The question was which of 11 crystals that contain tellurium has a transverse speed of sound of 1.62 km/s, within 0.04 km/s. I calculated the transverse speed of sound one candidate at a time with MACE-MPA-0 in MACE.

The table below collects the mean nearest-neighbour distance of the candidates from earlier calculations.

| candidate | mean nearest-neighbour distance (Å) |
|---|---|
| Hg8Te3Se2S3 (Pm) | 2.6918 |
| Ca2AlAgTe4 (I-42m) | 2.8017 |
| TiOsTe (half-Heusler) | 2.6613 |
| PbTe (rock salt) | 3.2826 |
| BaSrCuTeO2 (P4mm) | 2.5056 |
| Mg4TeSe3 (R3m) | 2.6219 |
| Al2TeO6 (P4_2/mnm) | 1.9142 |
| ZnCuTeS (R3m) | 2.3736 |
| Cu4SiSnTe6 (Cm) | 2.5979 |
| Cd8Te3Se2S3 (Pm) | 2.6658 |
| Co3Te4 (Fd-3m) | 2.4684 |

Earlier results for crystals that contain tellurium show that those with a larger mean nearest-neighbour distance mostly have a lower transverse speed of sound, so I used that to guide the choice.

First up was Cu4SiSnTe6, with a result of 1.80 km/s. Since the result was too high, I moved to a crystal with a larger mean nearest-neighbour distance, TiOsTe (2.6613 Å), and got 2.23 km/s. That moved away from the target. So for TiOsTe the mean nearest-neighbour distance alone doesn't decide it. To bring the value down, I chose Hg8Te3Se2S3, with a larger mean nearest-neighbour distance of 2.6918 Å, and it gave 1.35 km/s. Too low, so I picked Cd8Te3Se2S3, whose mean nearest-neighbour distance of 2.6658 Å is smaller. Its result was 1.64 km/s. That puts it within the tolerance, so I stopped the search with this crystal.